To find the biaxial strain in the (0001) plane at which Ge2PbTe3 (P-3m1) attains a minimum direct gap of 0.631 eV, within 0.005 eV, we performed a series of PBE calculations with ABINIT. Since runs are possible only at -0.5, 0, +0.5 and +1 %, the answer is restricted to these values.

We began at 0 %, where the calculation yields 0.578 eV.

The result lies below the target. Because one run alone does not indicate the direction of change, we carried out a second calculation at +0.5 %, which yields 0.616 eV.

The direction of the last step was correct, but its size was insufficient. A run further along, at +1 %, gives 0.641 eV.

The search closed without success. Of the two adjacent settings +0.5 % and +1 %, whose results enclose the target of 0.631 eV, +1 % comes nearer with 0.641 eV, but still lies outside the tolerance, as does the other. Interpolating linearly between them gives about +0.80 % for the target.